The aim was to find the biaxial strain in the (010) plane for which the mean nearest-neighbour distance of WMo3S8 (Pmm2) equals 2.419 Å to within 0.001 Å. To this end, rev-vdW-DF2 calculations were run with Quantum ESPRESSO 7.5. Only the settings -1, 0, +1 and +2 % can be used for the runs.

The first run, at −1 %, gave 2.406 Å. So far the result is too low. It is known that stretching a crystal usually moves its atoms apart. Accordingly, 0 % is chosen as the next setting, and 2.412 Å is obtained. According to a straight line through the last two runs, the target lies at about +1.2 %. The closest setting available, +1 %, gave 2.419 Å. This lies within the tolerance, and the search is ended.